The target is a formation energy of −1.9618 eV/atom, with a tolerance of 0.0800 eV/atom, among 13 crystals that contain bismuth. Each candidate is calculated separately with PBEsol in VASP.

Earlier calculations give the volume per atom for every candidate, listed below.

```
candidate              volume per atom (Å³)
AlIn3BiAs3 (R3m)                     29.051
Cd6BiAs3 (R-3m)                      25.948
Y2Pd2BiSb (R3m)                      23.610
In2BiSbSe2S2 (P2_1/m)                25.408
K2TaBiO6 (Amm2)                      13.710
K6BiSbO8 (P2)                        16.717
LaSc2BiO6 (I-42m)                    12.915
AuBi3 (Cu3Au type)                   26.842
AlBi3O6 (R3)                         13.985
AuBiS2 (P3m1)                        26.025
Ni6BiSb5 (R32)                       17.189
Ga3Bi2As (Imm2)                      28.402
BiSb6 (C2/m)                         29.411
```

Earlier results for crystals that contain bismuth show that those with a larger volume per atom mostly have a higher formation energy. That guides the choice of the next candidate.

The search begins with AlBi3O6, which gives −1.6359 eV/atom. The last result lies above the target. Going to a smaller volume per atom, the choice is LaSc2BiO6 with 12.915 Å³, giving −2.9628 eV/atom. A straight line through the last two results puts the target at a volume per atom of about 13.722 Å³. Of the remaining candidates, K2TaBiO6 comes closest with 13.710 Å³, and it gives −1.9465 eV/atom. The value is acceptably close to −1.9618 eV/atom, which makes this crystal the answer.